Selection from crystals of space group P2_1/c by band gap

This search looked among 11 crystals of space group P2_1/c for one with a band gap of 6.81 eV, within 0.20 eV, calculating one candidate after another with SCAN in VASP. These calculations used structures relaxed previously with r2SCAN. Known values of the mean atomic mass for the candidates were as follows:

```
candidate  mean atomic mass (u)
TaPO                         76
K2SnCl6                      46
TaNO                         70
IrRuO4                       60
Li2SO4                       16
TaAsO                        91
CaMg2WO6                     37
SiGeO4                       27
Na3YCl6                      37
V2O5                         26
Mg3WO6                       35
```

The choice was guided by earlier results for crystals of space group P2_1/c, in which a higher mean atomic mass mostly went with a smaller band gap.

For K2SnCl6, the first candidate, the band gap came out as 3.31 eV. The result was too low. Next came Li2SO4, with a lower mean atomic mass of 16 u, which gave 6.81 eV. This crystal met the target within the tolerance, so the search ended here.